Finding the strain along [11-20] under uniaxial stress that gives HfSe2 (CdI2 type) the wanted minimum direct gap

I searched for the strain along [11-20] under uniaxial stress that gave HfSe2 (CdI2 type) a minimum direct gap of 2.297 eV within 0.009 eV, calculating each setting with mTASK in VASP 6.6.1. I used structures that had been relaxed beforehand with r2SCAN+D3(BJ). The calculations could only be run at -1.5, -1, -0.5 and 0 %.

The first run, at 0 %, gave 2.423 eV. The result from the first run, made at an end setting, was too high. Because no setting existed past that end, the search could only continue in one direction, and -1 % gave 2.302 eV. With that run inside the tolerance, the search was complete after two runs.